Our question: at what pressure does the minimum direct gap of Cs2TeI6 (Fm-3m) reach 2.15 eV, within 0.01 eV? We answer it with HSEsol calculations in VASP. Keep in mind where the structures come from. They were relaxed earlier with r2SCAN. Our choice is limited to 0, 0.5, 1, 1.5 and 2 GPa. Any other setting is outside what we can compute.

Our starting point is 0 GPa. There the value is 2.26 eV. We started at the extreme setting. The value was too high. So we can only move in one direction, and 1 GPa comes next. It gives 2.15 eV. That meets the tolerance. No further runs are needed.